Using PBE in VASP, we search for the biaxial strain in the (0001) plane that gives Co2PtRuSi8 (R3m) a mean nearest-neighbour distance of 2.336 Å, within 0.001 Å. The choice is limited to -3, -2, -1 and 0 %, because runs were possible only at these settings.

Starting at −1 % gives a value of 2.338 Å. Up to this point the value was too high. It is known that stretching a crystal usually moves its atoms apart, so the search moved to −2 % and obtained 2.336 Å. The difference from the target is within the tolerance, and the search was complete after two runs.